## Finding the share of In replaced by Al at which In6As5P (Pm) reaches a set lattice parameter b

Goal: a lattice parameter b of 3.9912 Å for In6As5P (Pm), within 0.0100 Å, by adjusting the share of In replaced by Al. All runs use PET-MAD-S 1.6 in UPET. Only the following settings can be used for a run: 0, 16.7, 66.7, 83.3 and 100 %.

Starting at 16.7 %, I get 4.2320 Å. That is too high, and one run does not tell me which way to go, so I make a second run at 66.7 %. It gives 4.0879 Å. The direction was right, but the step fell short, so the next run is at 100 %. It yields 3.9922 Å. This result is close enough to the target of 3.9912 Å, and I end the search after three runs.

Below is the full list of runs described above, from first to last.

```
share replaced (%)   b (Å)
16.7                4.2320
66.7                4.0879
100                 3.9922
```